Share of Ti replaced by Nb as a means to set the Grüneisen parameter of TiC (rock salt)

The aim here is to find the share of Ti replaced by Nb that gives TiC (rock salt) a Grüneisen parameter of 1.77, within 0.02. All runs use PBEsol, in Quantum ESPRESSO. Runs are available only at 0, 25, 50, 75 and 100 %.

The first run, at 25 %, gives 1.66. The result is too low, but one run cannot show which way to move. A second run at 75 % gives 1.77. This meets the target of 1.77 within the tolerance. The search is complete.